Using rev-vdW-DF2 in VASP, we calculate the density of 9 crystals of two elements one by one until a value of 3.7 g/cm³, within 0.2 g/cm³, is found. For every candidate we already know the mean atomic mass, as given in the following table.

| candidate | structure | mean atomic mass (u) |
|---|---|---|
| HgSe | zinc blende | 140 |
| ScF3 | ReO3 type | 25 |
| SnS2 | CdI2 type | 61 |
| FeO | rock salt | 36 |
| TiO2 | I4_1/amd | 27 |
| AlP | CsCl type | 29 |
| MoS2 | P6_3/mmc | 53 |
| GeSe | Pnma | 76 |
| WS2 | R3m | 83 |

To guide the choice, we rely on earlier results for crystals of two elements: in these, a higher mean atomic mass is mostly found together with a higher density. The search opens with ScF3, which gives 2.6 g/cm³. Since the value is too low, we choose MoS2, which has a higher mean atomic mass of 53 u. The calculation yields 5.0 g/cm³. The linear estimate from the last two results is a mean atomic mass of about 38 u. Among the remaining crystals, FeO, with 36 u, is nearest, and its value is 6.1 g/cm³. With FeO the value moves away from the target, which shows that the mean atomic mass is not the only factor. We carry on with the search. We are above the target, so a crystal with a lower mean atomic mass comes next. For TiO2, with 27 u, the value is 3.8 g/cm³. With this value inside the tolerance, the search is complete after four runs, and this crystal is the one sought.